For Al5InAs6 (Cm), which share of Al replaced by Zn brings the lattice parameter b to 4.0377 Å, give or take 0.0020 Å? We find out by running PBEsol in VASP. Only the settings 0, 6.67, 10 and 20 % can actually be computed here.

We start at 20 % and get 4.0092 Å. We started at the edge of the range and landed too low. From here the search can only go one way, so we try 6.67 %. This gives 4.0371 Å. That meets the target, so we stop after two runs.